A search over films with (11-20) faces for a set electron affinity

Which crystal has an electron affinity of 4.08 eV, within 0.10 eV? There are 12 films with (11-20) faces to choose from. We calculate the electron affinity for one at a time, with optB88-vdW in SIESTA 5.4.2. All structures were first relaxed. This was done with PBEsol. Earlier calculations give the band gap of each candidate. They are listed below.

| candidate | crystal structure | film | band gap (eV) |
|---|---|---|---|
| ScAl2B3N6(11-20) | – | 9 Å, Sc at the surface | 2.406 |
| Al2B3SbN6(11-20) | – | 9 Å, Sb at the surface | 3.089 |
| YAlO3(11-20) | R-3c | 7.9 Å | 4.070 |
| Si2GeC(11-20) | P3m1 | 3.5 Å | 0.246 |
| Pb2SeS(11-20) | P3m1 | 4.2 Å | 1.293 |
| GaInSbP(11-20) | R3m | 8.4 Å | 0.902 |
| Al2GaAs3(11-20) | P3m1 | 8.0 Å | 1.196 |
| GaInSbAs(11-20) | P3m1 | 6.5 Å | 0.692 |
| AlInO3(11-20) | R3c | 5.2 Å | 1.669 |
| SrZrBi2(11-20) | R-3m | 4.3 Å | 0.787 |
| BaNiF6(11-20) | – | 11 Å, F at the surface | 1.055 |
| MgZnCdP2(11-20) | – | 8 Å, Cd at the surface | 0.406 |

Among films with (11-20) faces, a larger band gap mostly goes with a smaller electron affinity. This is known from earlier results, and it guides our choice. The first candidate is BaNiF6(11-20). Its electron affinity comes out as 7.26 eV. Too high. We move to a larger band gap and choose Al2B3SbN6(11-20) (3.089 eV). This gives 1.94 eV. By a linear estimate, the target needs a band gap of about 2.271 eV. The nearest crystal left is ScAl2B3N6(11-20), with 2.406 eV. Its value is 1.03 eV. For ScAl2B3N6(11-20) the value moved the wrong way. The rule of thumb fails here. The band gap alone does not decide the result. We continue. We are too low. A crystal with a smaller band gap should help. Al2GaAs3(11-20) has 1.196 eV and gives 4.16 eV. This is the crystal sought. We found it after four runs.